### Search over pressure for a given lattice parameter b of Ga2TeS (Fmmm)

At which pressure does the lattice parameter b of Ga2TeS (Fmmm) come to 10.89 Å, within 0.03 Å? Calculations with r2SCAN in VASP are used to answer this. Results can be obtained for 0, 1.5, 3 and 4.5 GPa, and for no setting in between or beyond.

A first run at 0 GPa yields 11.08 Å.

The value so far is too high. Since pressure usually shortens the lattice parameters, the next setting is 1.5 GPa, which gives 10.88 Å.

With this result the target of 10.89 Å is met within the tolerance, after two runs in total.